Among 13 crystals of space group C2/m, which one has a formation energy of -1.9321 eV/atom, within 0.0600 eV/atom? PBEsol calculations in VASP are run for one candidate at a time. The table below gives the mean nearest-neighbour distance of every candidate. These values come from earlier calculations.

<table>
<tr><th>candidate</th><th>mean nearest-neighbour distance (Å)</th></tr>
<tr><td>CoNi4Si10</td><td>2.308</td></tr>
<tr><td>Ge3Bi2Te3Se3</td><td>2.826</td></tr>
<tr><td>Ti4NbN5</td><td>2.092</td></tr>
<tr><td>HfMo3N4</td><td>2.168</td></tr>
<tr><td>Ti2MoSnS8</td><td>2.417</td></tr>
<tr><td>Sc3GaIn2N6</td><td>2.215</td></tr>
<tr><td>LaScAu2O4</td><td>2.057</td></tr>
<tr><td>MgBi2O6</td><td>2.033</td></tr>
<tr><td>Ga4SnO8</td><td>1.892</td></tr>
<tr><td>Pb6Te2SeS3</td><td>2.998</td></tr>
<tr><td>YSc4InN6</td><td>2.225</td></tr>
<tr><td>Ru3OsAs8</td><td>2.436</td></tr>
<tr><td>CrMo5N6</td><td>2.107</td></tr>
</table>

In earlier data on crystals of space group C2/m, candidates whose mean nearest-neighbour distance is larger mostly also have a formation energy that is higher. The next pick relies on this. MgBi2O6 is calculated first. It gives -1.1755 eV/atom. This is too high. The next candidate is Ga4SnO8, whose mean nearest-neighbour distance is smaller, at 1.892 Å. It gives -1.9173 eV/atom. This crystal meets the target. Done.